Goal: an effective electron mass of 0.191 mₑ, within 0.010 mₑ, among 15 crystals that contain caesium. Method LDA, program SIESTA, one crystal per run. Geometry from a prior relaxation with PBEsol. Known values of minimum direct gap from previous calculations, per candidate:

```json
[
  {"candidate": "Cs3Ca2Cl7", "structure": "I4/mmm", "minimum direct gap (eV)": 5.20},
  {"candidate": "CsNa3O2", "structure": "C2/m", "minimum direct gap (eV)": 1.33},
  {"candidate": "Cs6I4O", "structure": "R-3c", "minimum direct gap (eV)": 2.06},
  {"candidate": "Cs2Ca2BrCl5", "structure": "Cmmm", "minimum direct gap (eV)": 4.86},
  {"candidate": "CsPH2O4", "structure": "P2_1/m", "minimum direct gap (eV)": 5.27},
  {"candidate": "Cs2TeI3Cl3", "structure": "R3m", "minimum direct gap (eV)": 1.95},
  {"candidate": "CsNbWO6", "structure": "Imma", "minimum direct gap (eV)": 2.91},
  {"candidate": "CsInS2", "structure": "I-42d", "minimum direct gap (eV)": 1.88},
  {"candidate": "Cs6Br4O", "structure": "R-3c", "minimum direct gap (eV)": 1.93},
  {"candidate": "Cs3TaNb2O9", "structure": "Cmmm", "minimum direct gap (eV)": 1.35},
  {"candidate": "Cs2Pb2Br3Cl3", "structure": "Pmmm", "minimum direct gap (eV)": 1.44},
  {"candidate": "Cs2Ge2BrCl5", "structure": "Cmmm", "minimum direct gap (eV)": 0.48},
  {"candidate": "Cs2Sn2BrCl5", "structure": "Cmmm", "minimum direct gap (eV)": 0.46},
  {"candidate": "Cs2Ba2BrCl5", "structure": "Cmmm", "minimum direct gap (eV)": 4.32},
  {"candidate": "Cs6Cl4O", "structure": "R-3c", "minimum direct gap (eV)": 2.09}
]
```

Among crystals that contain caesium, those with a larger minimum direct gap have mostly had a larger effective electron mass in earlier results, so the search uses minimum direct gap as a guide.

Run 1, Cs2Ge2BrCl5: effective electron mass 0.101 mₑ.

To bring the result up, Cs2Pb2Br3Cl3 is calculated next, with a larger minimum direct gap of 1.44 eV. It gives 0.188 mₑ.

This is the crystal sought. Search closed.